The effective electron mass of GaN (wurtzite) as a function of share of Ga replaced by Al: locating a target value

Using PBEsol in the unnamed code, we search for the share of Ga replaced by Al at which the effective electron mass of GaN (wurtzite) equals 0.273 mₑ, give or take 0.005 mₑ. Calculations are available only at 0, 33.3, 66.7, 83.3 and 100 %, so the answer has to be one of these settings.

We begin at 0 % and obtain 0.168 mₑ. Too low at the outermost setting: the remaining candidates all lie on one side. Moving to 33.3 %, we obtain 0.228 mₑ.

Drawing a straight line through the last two results, we expect the target near 58 %. We therefore run at 66.7 %, the closest available setting, and obtain 0.274 mₑ. We have thus reached 0.273 mₑ within the tolerance, and the search finishes here.